To determine the pressure at which HfTiSe4 (P-4m2) attains a density of 7.030 g/cm³, within 0.020 g/cm³, a series of PBEsol calculations was carried out in VASP. Only the settings 0, 2, 4 and 6 GPa can be examined, as the runs are restricted to these values.

At 0 GPa, the initial run yields 6.892 g/cm³. It is known that pressure raises the density. As the result so far was too low, the search continued with 4 GPa, yielding 7.184 g/cm³. The straight line connecting the two latest results crosses the target at about 1.9 GPa, and the nearest available choice, 2 GPa, gives 7.043 g/cm³. This is close enough to the target of 7.030 g/cm³, and the search ended after three runs.